**The biaxial strain in the (001) plane required for a chosen density in ZnCdW2O8 (P2)**

The density of ZnCdW2O8 (P2) depends on the biaxial strain in the (001) plane. We seek the setting that gives 7.727 g/cm³, within 0.010 g/cm³, using calculations with MACE-MPA-0 in MACE 0.3.16. The admissible settings for a run are -3, -2, -1 and 0 %. No other values can be treated.

Starting at 0 %, we obtain 7.460 g/cm³. We know from physics that stretching a crystal usually lowers its density. With the present value too low, the appropriate next setting is -2 %, and the calculation there gives 7.639 g/cm³. A straight line through the last two runs reaches the target at about -3.0 %. The nearest available setting is -3 %, which gives 7.731 g/cm³. The result is within the tolerance, so the target of 7.727 g/cm³ is met and no further runs are needed.